Selecting from crystals that contain bismuth by band gap

To find a band gap of 0.85 eV within 0.10 eV among 12 crystals that contain bismuth, candidates are calculated one at a time with HSE06 in VASP 6.6.1. The structures had been relaxed with PBE before these calculations.

The known mean atomic mass of the candidates is as follows:

```
candidate	structure	mean atomic mass (u)
NbBiO4	Pnna	61
Na2Pb6BiSbO12	R-3	82
KHf2BiO6	Amm2	70
ScAlBi2O6	P4/mmm	59
Ba6Bi2PN	P-3m1	129
Ga6BiPO14	R3m	40
AlBiO4	P3_221	50
LuTa2BiSe8	Cm	115
BiSbTe3	C2	143
Al3GaBi2Sb2	C2	102
ScBiO3	R3m	60
Mg6BiSbAs2	Fmm2	63
```

Since earlier results for crystals that contain bismuth show that a higher mean atomic mass mostly goes with a smaller band gap, the choice follows this trend. The first candidate, AlBiO4, gives 2.80 eV. A higher mean atomic mass should lower the result, so Na2Pb6BiSbO12 (82 u) is calculated next, giving 2.07 eV. A straight line through the last two points gives a mean atomic mass of about 135 u. We take Ba6Bi2PN, whose mean atomic mass of 129 u is nearest among those left, and obtain 0.84 eV. This result is within tolerance of the target, so this is the crystal sought.